This search goes through 10 crystals that contain sulfur to find a minimum direct gap of 1.218 eV within 0.050 eV. The calculations use PBE+D2 in Quantum ESPRESSO 7.5, one candidate at a time. The structures were not relaxed with the method used here but with PBE+D3(BJ).

The mean atomic mass of each candidate is already known and is listed below.

```
candidate           mean atomic mass (u)
As2S3 (P-1)                         49.2
In8Te3Se3S2 (P3m1)                 100.1
Mo4Se3S5 (Cm)                       65.1
ZrS2 (I4_1/amd)                     51.8
Sb2TeSeS (R3m)                      96.4
MoS2 (P6_3/mmc)                     53.4
In2SeS (P2_1/m)                     85.2
GeS2 (P4_2/nmc)                     45.6
MoSeS (R3m)                         69.0
SnS2 (CdI2 type)                    60.9
```

Among crystals that contain sulfur, a higher mean atomic mass mostly goes with a smaller minimum direct gap. This is known from earlier results. We use it to choose the next candidate.

For MoS2, the first candidate, the minimum direct gap is 1.704 eV. Since the value is too high, MoSeS is taken next for its higher mean atomic mass of 69.0 u. The result is 1.668 eV. This result is too high, so the next candidate should have a higher mean atomic mass. It is In2SeS, with a mean atomic mass of 85.2 u, and gives 1.203 eV. The result agrees with the target of 1.218 eV within the tolerance. This crystal is the one looked for.